Determination of the thickness of a film with (001) faces at which Ga2O3 (C2/m) attains a prescribed minimum direct gap

The aim is to find the thickness of a film with (001) faces that brings the minimum direct gap of Ga2O3 (C2/m) to 1.563 eV, within 0.010 eV. This is done by a sequence of calculations with LDA in the unnamed plane-wave code. The settings open to calculation are restricted to 5.6, 11.2, 16.8 and 22.3 Å.

At 16.8 Å, the first run yields 1.293 eV. Because the value is too low and the direction of the required change is not yet known, a second calculation is performed at 5.6 Å. The result is 1.556 eV. This value lies within the tolerance of the target, so the search is concluded after two runs.